The question is which biaxial strain in the (100) plane brings the band gap of LiMgN (Pnma) to 2.875 eV, within 0.005 eV. It is answered with r2SCAN in Quantum ESPRESSO 7.5. Before these calculations, all structures had been relaxed with PBEsol. Values are available at -4.5, -3, -1.5 and 0 %. Other settings have no entries.

The search begins at 0 %, with a result of 2.885 eV. The first result, from an end setting, was too high. Settings on one side are all that is left. We try -1.5 % next. The result is 2.873 eV. This is within the tolerance. The search ends here.